Task: among 15 crystals of space group Cc, find one with a formation energy of −0.74 eV/atom, within 0.09 eV/atom. Each candidate is calculated in turn with PBE in VASP.

The volume per atom of every candidate is known from earlier calculations. Here they are.

```json
[
  {"candidate": "AlGa2Sb3", "volume per atom (Å³)": 30.068},
  {"candidate": "YAlO3", "volume per atom (Å³)": 15.088},
  {"candidate": "LiAsSe2", "volume per atom (Å³)": 22.647},
  {"candidate": "Pb4TeS3", "volume per atom (Å³)": 28.989},
  {"candidate": "ZrHfSi3", "volume per atom (Å³)": 16.485},
  {"candidate": "GaCuSeS", "volume per atom (Å³)": 20.862},
  {"candidate": "AlAgSeS", "volume per atom (Å³)": 23.352},
  {"candidate": "Si2CSO", "volume per atom (Å³)": 16.083},
  {"candidate": "Hf3RuN2", "volume per atom (Å³)": 14.180},
  {"candidate": "MgZn3O4", "volume per atom (Å³)": 12.340},
  {"candidate": "In3SbP2", "volume per atom (Å³)": 29.434},
  {"candidate": "Si3Ge", "volume per atom (Å³)": 19.178},
  {"candidate": "YNbMn2O6", "volume per atom (Å³)": 13.761},
  {"candidate": "In3Sb2As", "volume per atom (Å³)": 34.101},
  {"candidate": "GaIn2Sb3", "volume per atom (Å³)": 34.198}
]
```

We choose by volume per atom. For crystals of space group Cc, a larger volume per atom has mostly gone with a higher formation energy.

The first candidate is YNbMn2O6. Its formation energy comes out as −2.35 eV/atom. That is too low. So a crystal with a larger volume per atom is next: Pb4TeS3, with 28.989 Å³. It gives −0.49 eV/atom. The result is above the target. We pick a crystal with a smaller volume per atom. This is AlAgSeS, at 23.352 Å³. It gives −0.69 eV/atom. The result meets −0.74 eV/atom. This is the crystal we sought, found after three runs.